Calculations with SevenNet-0 in SevenNet 0.13.0 search 14 crystals of space group I4mm for a density of 7.67 g/cm³, within 0.20 g/cm³. One candidate is calculated at a time. Each candidate's mean atomic mass is known beforehand, as listed below.

| candidate | mean atomic mass (u) |
|---|---|
| ErMn2AlAs | 75.81 |
| YScInN3 | 48.45 |
| SrLi2TaNbO7 | 40.61 |
| Sr3ZrRuO7 | 47.26 |
| ZrHfTiN3 | 59.93 |
| AlCu2Ag2 | 73.96 |
| BaTi2PbO6 | 53.63 |
| TiTaMo | 108.26 |
| BaAl2AuGe | 92.18 |
| BaNb2Al2Pb3O12 | 59.53 |
| Sr3HfTiO7 | 50.10 |
| TaNbSe5 | 95.53 |
| HfTa2Nb2N5 | 79.62 |
| Ti4V4Mn4Fe3Co | 52.59 |

For crystals of space group I4mm, earlier results link a higher mean atomic mass with a higher density in most cases. The choice of the next candidate followed this rule.

The search starts with ZrHfTiN3. The result is 8.80 g/cm³. The result is above the target. So the next candidate has a lower mean atomic mass: YScInN3, at 48.45 u. It gives 6.07 g/cm³. A linear estimate from the last two results gives a mean atomic mass of about 55.18 u. The closest remaining crystal is BaTi2PbO6, at 53.63 u. Its result is 6.16 g/cm³. This falls short of the target. BaNb2Al2Pb3O12 is chosen next, since its mean atomic mass of 59.53 u is higher. The result is 7.70 g/cm³. This crystal is the one sought. The search needed four runs in total.